At which pressure does BP (zinc blende) have a Young's modulus of 442.32 GPa, within 3.00 GPa? Calculations with PBEsol in Quantum ESPRESSO provide the answer. It is worth keeping in mind that the runs are limited to a fixed set of settings, namely 0, 5, 10 and 20 GPa.

At 0 GPa, the starting point, the result is 372.10 GPa. Since the first run, made at the end of the range, gave a value that was too low, every setting that could raise it lies on the same side. We take 10 GPa next and find 410.41 GPa. A straight line through the last two runs reaches the target at about 18.3 GPa. The nearest setting available is 20 GPa, which gives 441.69 GPa. This is within the tolerance of the target, so the search ends here.